The question addressed here is at which biaxial strain in the (001) plane the mean nearest-neighbour distance of Li2ZrO3 (C2/c) reaches 2.0843 Å, within 0.0005 Å, and it is answered by PBE calculations in Quantum ESPRESSO. Calculations are available only at -1, -0.5, 0, +0.5 and +1 %, so the answer can be given only in terms of these settings.

The search begins at 0 %, where the calculation yields 2.0820 Å. It is established that stretching a crystal usually moves its atoms apart. As the value found up to this point is too low, the search continued at +0.5 %, where the calculation gave 2.0843 Å. The search concludes at +0.5 % with a value of 2.0843 Å, meeting the target of 2.0843 Å after two runs.